A worked example: strain along [0001] under uniaxial stress and the maximum zone-centre phonon frequency without LO shift of SiGe3 (P-6m2)

For SiGe3 (P-6m2), we look for the strain along [0001] under uniaxial stress that gives a maximum zone-centre phonon frequency without LO shift of 406.43 cm⁻¹ (within 1.00 cm⁻¹). Calculations with PBEsol in GPAW will tell us. The answer must come from the settings we can actually run. Those are -3, -1.5, 0, +1.5 and +3 %, and only those.

We begin with a run at 0 %. It returns 399.50 cm⁻¹. We are too low, and one point says nothing about the slope. Next we run at +3 %, and get 386.44 cm⁻¹. A linear estimate from the last two runs puts the target near -1.6 %. We take the closest setting we have, -1.5 %. The result is 403.13 cm⁻¹. A linear estimate gives about -2.4 %. We pick -3 %, the closest available setting. The run gives 406.48 cm⁻¹. The result lies within the tolerance. The search is over after four runs.